At which thickness of a film with (100) faces does the surface energy of CuAu2Pt3 (C2/m) reach 1.844 J/m² within 0.001 J/m²? Determined by calculations with PBEsol in VASP. Calculations can be run at 4.2, 8.5, 12.7 and 17 Å and at no other settings.

Run 1 at 8.5 Å: 1.882 J/m². Too high, direction unknown from one run. Second run at 4.2 Å gives 1.932 J/m². Going the other way, to 17 Å, gives 1.844 J/m². That matches 1.844 J/m² within tolerance, and the search stops here, after three runs.